Aim: find the strain along [100] under uniaxial stress at which the electronic permittivity of InPS4 (I-4) reaches 5.33, within 0.01. Calculations with PBE in VASP 6.6.1 answer this. Runs are possible only at 0, +1, +2 and +3 %.

The first run, at 0 %, gives 5.36. Run 1 was at an end of the available range. The value was too high. The search continues on the one remaining side. Setting +2 % gives 5.30. Drawing a straight line through the last two results points to about +1.0 %. The next run is at +1 %, the nearest possible. It gives 5.33. This matches 5.33 within the tolerance. The search stops after three runs.